Which of 16 films with (100) faces that contain germanium has a work function of 4.595 eV, within 0.040 eV? To answer this, the work function was calculated one candidate at a time using PBEsol in GPAW 26.7.0. From earlier calculations, the mean nearest-neighbour distance is available for every candidate, as shown in the following table.

| candidate | crystal structure | film | mean nearest-neighbour distance (Å) |
|---|---|---|---|
| LaRhGe3(100) | I4mm | 8.8 Å | 2.567 |
| CaMn2Ge2(100) | I4/mmm | 5.9 Å | 2.517 |
| CoGe(100) | C2/m | 17.0 Å | 2.355 |
| ZrTiSiGe(100) | P2_1/m | 9.7 Å | 2.563 |
| Si2Ge2SnC(100) | Imm2 | 5.4 Å | 2.172 |
| Pt2Ge3(100) | Pnma | 8.2 Å | 2.463 |
| NiGe(100) | Pnma | 10.6 Å | 2.343 |
| TiNbSi2Ge2(100) | C2 | 4.3 Å | 2.538 |
| TiNiSiGe(100) | Pmn2_1 | 5.7 Å | 2.448 |
| Hf2Si3Ge(100) | C2 | 4.4 Å | 2.508 |
| TiMoSi2Ge2(100) | C2 | 6.3 Å | 2.544 |
| TiNiGe(100) | Pnma | 9.3 Å | 2.356 |
| Hf3Ge2(100) | P4/mbm | 3.5 Å | 2.742 |
| TiNiGe2(100) | Pmn2_1 | 3.9 Å | 2.435 |
| TaMoSi2Ge2(100) | C2/m | 12.2 Å | 2.613 |
| LaCu2Ge2(100) | I4/mmm | 8.4 Å | 2.550 |

Earlier results for films with (100) faces that contain germanium show that those with a larger mean nearest-neighbour distance mostly have a smaller work function, and this trend was used to guide the choice of candidates.

The first calculation was done for Hf2Si3Ge(100), and the result is 4.170 eV. Since the result is too low, I chose a crystal with a smaller mean nearest-neighbour distance next, namely TiNiGe(100) (2.356 Å), and it gives 2.964 eV. Contrary to the rule of thumb, the result for TiNiGe(100) went away from the target, showing that the mean nearest-neighbour distance is not all that counts, and so the search carries on. Because the last result is too low, Si2Ge2SnC(100) was taken next, as its mean nearest-neighbour distance of 2.172 Å is smaller, and the calculation gives 4.740 eV. Since the result is too high, I chose a crystal with a larger mean nearest-neighbour distance next, namely NiGe(100) (2.343 Å), and it gives 4.691 eV. Because the last result is too high, CoGe(100) was taken next, as its mean nearest-neighbour distance of 2.355 Å is larger, and the calculation gives 4.572 eV. As this falls within the allowed deviation from 4.595 eV, this crystal is the one that was sought, and the search stopped here.